The aim was to find the thickness of a film with (110) faces at which the minimum direct gap of HgTe (zinc blende) reached 1.377 eV, within 0.050 eV. This was determined by calculations with PBE in CP2K. The crystal structures had been relaxed beforehand with PBEsol. The available settings were limited to 4.6, 6.9, 9.2 and 11.5 Å, and no runs were made at other values.

Starting at 11.5 Å, the calculation returned 0.436 eV. The first run, at an extreme setting, had fallen short of the target. With only one direction open, 6.9 Å came next. Its result was 0.811 eV.

The direction was right but the step too short, and a run further on, at 4.6 Å, followed, giving 1.388 eV. This met the tolerance, and the search stopped after three runs.